For ZrTiSiGe (Pm), the strain along [010] under uniaxial stress is sought at which the transverse strain equals 0.262 %, within 0.050 %. Calculations with PBEsol, carried out in the unnamed plane-wave code, provide the answer. Calculations can be performed only at the following settings: -1.6, -0.8, +0.8 and +1.6 %.

The search begins at -1.6 %, where the value obtained is 0.511 %. At this stage the result is too high. It is known that a crystal that is stretched in one direction usually shrinks across it, and the search therefore moves to +0.8 %, where the value is -0.245 %. A linear estimate from the last two results places the target near -0.81 %. The run is therefore made at -0.8 %, the closest setting available, and yields 0.252 %. The result is thus close enough to the target, and the search is complete after three runs.